For ZrSn3C4 (P-43m), the aim was to find the strain along [001] under uniaxial stress at which the minimum direct gap came to 2.017 eV, to within 0.007 eV. This was done by calculations with LDA, using Quantum ESPRESSO. The crystal structures had been relaxed beforehand with PBEsol. Calculations could be performed at 0, +0.5, +1 and +1.5 %, and at these settings alone.

The search began at 0 %, where the value came out at 2.062 eV. The first run used the extreme setting at one end of the available range, and its value was already too high. Only settings on one side of it could therefore bring the value down, and the next run used +1 %, which gave 1.974 eV. The last two runs, joined by a straight line, pointed to about +0.51 %. The next run was therefore made at +0.5 %, the nearest setting available, and gave 2.018 eV. It fell within the tolerance, so the search stopped at this point.